The question for TaNbSi2 (R-3m) is at which pressure its lattice parameter c reaches 17.61 Å, within 0.04 Å. We are answering it with SevenNet-0 calculations in SevenNet. The available settings are 0, 4, 8 and 12 GPa, and nothing in between can be run.

We started at 12 GPa and got 17.46 Å. So far the result is too low. Since pressure usually shortens the lattice parameters, we moved to 4 GPa next, and that gave 18.08 Å. The target lies between the results at 4 GPa and 12 GPa, so we went to 8 GPa, in between. It gives 17.63 Å. We are now within the tolerance of the target, so no further runs are needed. In total the search took three runs.